## Selecting from crystals that contain indium by formation energy

This search goes through 12 crystals that contain indium to find one whose formation energy is -0.53 eV/atom, within 0.09 eV/atom. Candidates are run one at a time with SevenNet-l3i5+D3(BJ) in SevenNet 0.13.0.

Earlier calculations have already provided the mean nearest-neighbour distance of these candidates. They are listed here.

```
candidate	structure	mean nearest-neighbour distance (Å)
GaInAsP	Pmn2_1	2.4304
Al2GaInO6	R3	1.9145
AlGaIn6N8	Pm	2.0639
In2CdTe4	I-4	2.8214
In2Si2O7	C2/m	1.7263
GaIn3Te2Se2	P3m1	2.7016
ZrIn2PbO6	R32	2.1072
In2SbAs	P-4m2	2.7250
GaInSe2	P-6m2	2.5575
Y2Al3GaIn2O12	R3	1.9951
InAs	zinc blende	2.6492
Ga3In2As4N	R3m	2.3490
```

For crystals that contain indium, earlier results suggest that the formation energy is mostly higher when the mean nearest-neighbour distance is larger. The choice of candidates follows this trend.

For the first candidate, Al2GaInO6, the calculation gives -2.40 eV/atom. That is too low, so the next candidate has a larger mean nearest-neighbour distance: GaInSe2, with 2.5575 Å. It gives -0.50 eV/atom. Its result is within the tolerance, so the search stops here with this crystal as the answer.